# Searching crystals of space group P4/mmm for a given Young's modulus

Problem: find a crystal among 14 crystals of space group P4/mmm with a Young's modulus of 36 GPa, within 7 GPa. Method: calculate the Young's modulus with SevenNet-0 in SevenNet, candidate by candidate. From earlier calculations we know the formation energy of each candidate. These values are collected below.

```
candidate   formation energy (eV/atom)
TiNbN2                           -1.36
Ni2W3                            -0.02
ZrNbV2N4                         -1.08
Al5CoNi4                         -0.67
TiPbTeO2                         -1.25
LaLuSn6                          -0.48
Sr6TeCN2                         -0.37
Ba2RuSnO6                        -1.99
Y3InP3N                          -1.04
CaTe3                            -0.81
TiTaW2                           -0.21
BaNb2PbO6                        -2.39
Ba3ZrSn2O9                       -2.58
SrEuSe2                          -2.07
```

For crystals of space group P4/mmm, earlier results show that formation energy and Young's modulus mostly move in opposite directions: a higher formation energy usually means a lower Young's modulus. The choice follows from this. The first candidate is BaNb2PbO6, with a Young's modulus of 172 GPa. To bring the value down, we pick a crystal whose formation energy is higher: CaTe3, at -0.81 eV/atom. The result is 39 GPa. Its value matches the target of 36 GPa within the tolerance, and the search stops after two runs.